A crystal with a set density, sought among crystals of space group R3m

Among 12 crystals of space group R3m, we seek one with a density of 4.0 g/cm³ (within 0.4 g/cm³). Candidates are calculated singly, with PET-MAD-S 1.6 in UPET, until one meets this. As a guide, the table below shows the mean atomic mass of each candidate, known beforehand.

| candidate | mean atomic mass (u) |
|---|---|
| TiTaCN | 64 |
| Be4CdS5 | 31 |
| TaWMoC2 | 97 |
| WSiSn2O8 | 48 |
| InCuAg2Au | 118 |
| Al5Ga2As5P2 | 51 |
| MgSnBi2 | 140 |
| HgPtAs2 | 136 |
| MgZn3PbS5 | 59 |
| Cd3PbS4 | 84 |
| Re3MoTe4S4 | 108 |
| Hf3N2 | 113 |

Within crystals of space group R3m, earlier calculations suggest that a higher mean atomic mass usually comes with a higher density. That tendency guides which candidate is tried next. First, TiTaCN is calculated, giving 10.1 g/cm³. The result is above the target. We therefore move to a lower mean atomic mass and take Be4CdS5 (31 u), which gives 3.1 g/cm³. From the last two results, a straight line suggests a mean atomic mass of about 35 u. The remaining candidate closest to this is WSiSn2O8 (48 u), giving 3.0 g/cm³. The result for WSiSn2O8 runs against the expected tendency and moves away from the target. Other things besides mean atomic mass must play a part, so the search continues. Since the value falls short of the target, the next candidate should have a higher mean atomic mass. This is MgZn3PbS5, at 59 u, which yields 4.3 g/cm³. This crystal meets the requirement, and the search is complete.